# Selection from crystals of space group Cmc2_1 by density

Among 11 crystals of space group Cmc2_1, a crystal with a density of 4.74 g/cm³, within 0.20 g/cm³, was sought. The density was calculated for one candidate at a time with MACE-MPA-0 in MACE. Each candidate is listed below with its mean atomic mass, which was available before the search.

| candidate | mean atomic mass (u) |
|---|---|
| LaTaSe4 | 106.0 |
| ZrSiO4 | 30.6 |
| TaTlO4 | 74.9 |
| Ga4CO4 | 39.4 |
| ZrTi3Si4 | 43.4 |
| BaCa2As2 | 73.5 |
| Ba2MgAs2 | 89.8 |
| Al4CO4 | 20.4 |
| Cd3TeSe2 | 103.8 |
| In3Sb2As | 110.5 |
| Mg3Sn2O7 | 35.2 |

Among crystals of space group Cmc2_1, a higher mean atomic mass has mostly gone with a higher density in earlier results, and the selection was made accordingly. For Cd3TeSe2, the first candidate, the calculated density is 5.33 g/cm³. The result is too high. The next candidate, TaTlO4, has a lower mean atomic mass (74.9 u) and gives 8.57 g/cm³. Contrary to the expected trend, the result for TaTlO4 is further from the target. The mean atomic mass is therefore not all that counts. Further candidates were calculated. To lower the result, a candidate with a lower mean atomic mass was selected: ZrSiO4, with 30.6 u. It gives 2.10 g/cm³. Connecting the last two results by a straight line gives a mean atomic mass of about 48.7 u for the target. The next candidate, ZrTi3Si4 (43.4 u), gives 4.62 g/cm³. This crystal meets the criterion, and the search stops here.